The effective electron mass we want: a search through crystals that contain sulfur

Among 15 crystals that contain sulfur, I look for one with an effective electron mass of 0.67 mₑ, within 0.05 mₑ, calculating one candidate at a time with TPSS in VASP 6.6.1. I relaxed the crystal structures beforehand with PBEsol, a different method from the one behind these values. Earlier calculations give the band gap for each candidate, listed below.

```
candidate      structure  band gap (eV)
NaLiS2             P-6m2            1.4
Ge3SnS4               Cm            0.3
CrCuS2              R-3m            0.8
Y3BiSeSO4           Amm2            2.1
K5PS4Cl2            Amm2            3.1
Cd10Te8SeS            Pm            0.6
CdZnS2              P3m1            1.6
Mg5ZnHg2Te4S4         P1            0.7
GeSO3             P2_1/m            3.4
GeSeS                 Pc            1.9
Y3BiS2O4            Amm2            2.4
Cd5Te4S              R3m            0.6
PbS2O5            P2_1/c            3.8
BePbSeS             P3m1            0.5
Cd3SeS2               Cm            1.1
```

For crystals that contain sulfur, earlier results show the band gap and the effective electron mass mostly rising together. I use this to pick the next candidate.

The first candidate is PbS2O5, with an effective electron mass of 1.63 mₑ.

Too high, so I move to a smaller band gap. CdZnS2 has 1.6 eV and comes out at 0.16 mₑ.

Going by a straight line through the last two results, the target lies near a band gap of 2.4 eV. The closest remaining candidate is Y3BiS2O4, at 2.4 eV, which gives 1.03 mₑ.

From the last two results, a straight line gives about 2.1 eV for the band gap. I take Y3BiSeSO4 (2.1 eV), the nearest candidate left, and get 0.95 mₑ.

The value is too high. Next is GeSeS, with a smaller band gap of 1.9 eV, and it gives 0.64 mₑ.

That is within the tolerance, so this is the crystal the search was for.